Selecting among crystals of three elements by maximum zone-centre phonon frequency without LO shift

The question is which of 9 crystals of three elements has a maximum zone-centre phonon frequency without LO shift of 596 cm⁻¹, within 20 cm⁻¹. The maximum zone-centre phonon frequency without LO shift is calculated for one candidate at a time, with MACE-MPA-0 in MACE. The following table lists the mean nearest-neighbour distance of the candidates. Each value is taken from earlier calculations.

```
candidate  structure  mean nearest-neighbour distance (Å)
Si3Sn2C3        P3m1                               1.9768
Si3Ge4Pb       P-4m2                               2.4632
W3MoSi8         C2/m                               2.6089
LiGa2Ni      Heusler                               2.5592
Cu9Pt2Rh      P4/mmm                               2.6258
NiCu4Sn           C2                               2.5903
IrRu3Si4          Pm                               2.4471
WTeO6           Pmma                               1.9181
Si3GeC2         Imm2                               2.0007
```

Earlier results for crystals of three elements help here. In them, mean nearest-neighbour distance and maximum zone-centre phonon frequency without LO shift mostly move in opposite directions. The choice of candidate follows from this.

The first crystal tried is IrRu3Si4. The result is 402 cm⁻¹.

The result is too low. The search moves to a smaller mean nearest-neighbour distance. The next candidate is Si3GeC2, at 2.0007 Å. It yields 588 cm⁻¹.

This crystal meets the target within the tolerance. No further candidates are needed.